## Finding the share of P replaced by As at which AlGa2P3 (Cc) reaches a wanted lattice parameter c

Using VASP with r2SCAN, we search for the share of P replaced by As at which the lattice parameter c of AlGa2P3 (Cc) equals 7.7131 Å, allowing 0.0100 Å. Runs can be performed at 0, 16.7, 50, 83.3 and 100 %, but not at any intermediate setting.

Starting at 50 %, we obtain 7.5576 Å.

This is too low, and one run does not show which way to go, so we try 16.7 %, which gives 7.4634 Å.

Wrong direction. A run at 83.3 %, on the opposite side, gives 7.6580 Å.

We moved in the right direction but fell short, and try 100 % next. It gives 7.7081 Å.

The result falls within the tolerance, and no further runs are needed.